Goal: among 14 films that contain tellurium, find one whose band gap is 2.344 eV, allowing 0.090 eV either way. We run r2SCAN in VASP 6.6.1 for one candidate at a time.

Earlier calculations give the mean nearest-neighbour distance for each candidate:

| candidate | crystal structure | film | mean nearest-neighbour distance (Å) |
|---|---|---|---|
| Ga2Te5(100) | I4/m | 7.9 Å | 2.65 |
| Cd2TeSe(100) | Pmn2_1 | 4.5 Å | 2.64 |
| GeSnTeSe(11-20) | R3m | 10.5 Å | 2.68 |
| Mg4HgTe5(100) | I-4 | 5.1 Å | 2.70 |
| PtTe(10-10) | NiAs type | 7.3 Å | 2.76 |
| Pb4Te2SeS(010) | C2/m | 11.0 Å | 2.95 |
| Zn5TeSeS3(010) | Imm2 | 5.9 Å | 2.34 |
| YTeCl(11-20) | P6_3mc | 8.5 Å | 2.72 |
| CdSnPbTe3(11-20) | P3m1 | 8.8 Å | 2.92 |
| TaTe4(100) | P4/mcc | 6.6 Å | 2.86 |
| Al2GaInTe3Se(010) | Immm | 14.6 Å | 2.83 |
| ZnHgTeSe(11-20) | R3m | 6.5 Å | 2.51 |
| SnPbTe2(110) | P4/mmm | 12.7 Å | 3.00 |
| GeSnTe2(010) | Cm | 8.6 Å | 2.83 |

For films that contain tellurium, earlier results suggest that the mean nearest-neighbour distance and the band gap tend to move in opposite directions: a larger mean nearest-neighbour distance mostly means a smaller band gap. That guides which candidate to try.

Our first calculation is for GeSnTe2(010). The result is 0.870 eV. The result is below the target, so we move to a smaller mean nearest-neighbour distance and try Cd2TeSe(100), at 2.64 Å. It gives 2.334 eV. This is close enough to the target of 2.344 eV, so the search ends with this crystal after two runs.